# Screening crystals of space group Cm for a chosen volume per atom

Of 8 crystals of space group Cm, one was sought with a volume per atom of 25.25 Å³, within 0.40 Å³. The volume per atom was calculated candidate by candidate, using PBE+D3(BJ) in CP2K.

The table gives the known mean atomic mass of every candidate.

| candidate | mean atomic mass (u) |
|---|---|
| MgZn2CdTe4 | 97.23 |
| MgZn2CdS4 | 49.46 |
| In5AsP3N | 75.60 |
| GaIn4As2P3 | 77.18 |
| GaB3Sb2N2 | 46.71 |
| MgZn2CdO4 | 41.43 |
| AlInAuAs3 | 93.92 |
| MgZn2CdSe4 | 72.92 |

Previous results for crystals of space group Cm had shown that the volume per atom was mostly larger where the mean atomic mass was higher. This was used to pick candidates.

First candidate: MgZn2CdS4. Its volume per atom came out as 21.76 Å³. Below target, so the search went to MgZn2CdSe4, whose mean atomic mass of 72.92 u is higher. Result: 25.22 Å³. That matched the target of 25.25 Å³ within the tolerance, and the search among crystals stopped here.